Candidates among crystals that contain silicon for a chosen minimum direct gap

The search covers 13 crystals that contain silicon, and ends when a candidate with a minimum direct gap of 3.005 eV, within 0.200 eV, is found. Each PBEsol calculation is done in CP2K.

For each candidate, the mean atomic mass is known in advance:

```
candidate  structure  mean atomic mass (u)
Si2GeN4       P2_1/m                    26
HfSi2O6           C2                    37
Zr2TiSiO8       Cmm2                    32
Zr3SiO8         C2/m                    36
Na6WSiO8          P2                    30
Si3GeC4         P3m1                    26
Si3Sn2C5         R3m                    38
SiCO4           F222                    17
Si3Ge3N8          R3                    30
HfSiC2          P3m1                    58
HfSi2GeO8      I-4m2                    36
Si3Ge3N8          Pm                    30
RuSi           P2_13                    65
```

The choice is guided by earlier results for crystals that contain silicon: in these, the minimum direct gap is mostly smaller where the mean atomic mass is higher.

1. SiCO4 is tried first and gives 6.869 eV.
2. Too high, so Si3Sn2C5 is chosen next for its higher mean atomic mass of 38 u. Its result is 2.122 eV.
3. The value is below the target. The next candidate has a lower mean atomic mass: Na6WSiO8, at 30 u, which gives 3.131 eV.

With this result the crystal sought has been found, and the search ends.